For BiSbTe3 (R3m), we look for the strain along [11-20] under uniaxial stress at which the volume per atom equals 31.90 Å³ within 0.03 Å³. Each run uses PBE+D3(BJ) in Quantum ESPRESSO. We can run the calculation only at -4.5, -3, -1.5 and 0 %.

The search opens with a run at 0 %. It yields 32.47 Å³. The value so far is too high. Since stretching a crystal usually gives it more volume, the next run moves to -3 %, which gives 32.11 Å³. A linear estimate from the last two runs places the target near -4.8 %. We run at -4.5 %, the closest available setting, and obtain 31.90 Å³. This lies within the tolerance, and the search ends after three runs.